Task: find the strain along [001] under uniaxial stress at which Hf4Si2GeSnO16 (P-4m2) has a minimum direct gap of 3.552 eV (tolerance 0.010 eV). Method: PBEsol, in GPAW 26.7.0. Restriction: the setting is limited to -1.6, -0.8, 0, +0.8 and +1.6 %.

The first run is at 0 % and gives 3.697 eV.
The result exceeds the target. To find the direction, a second run is made at +0.8 %, giving 3.626 eV.
Estimate (straight line, last two runs): +1.63 %. Available setting closest to it: +1.6 %, with 3.550 eV.
The target is 3.552 eV, and this result is within the tolerance. Total: three runs.